At what share of Al replaced by In does the mean nearest-neighbour distance of AlP (zinc blende) come to 2.440 Å, give or take 0.009 Å? This search answers the question with WC calculations run in Quantum ESPRESSO. Runs are available at 0, 25, 50, 75 and 100 % and at no other settings.

Starting at 50 %, we get a result of 2.420 Å. The result is lower than wanted. Which way to move is not yet known from one run, so the next calculation is at 0 %. It gives 2.369 Å. The linear estimate from the last two runs is about 70 %. The nearest setting we can use is 75 %, and it gives 2.445 Å. This is within the tolerance, so the search is complete.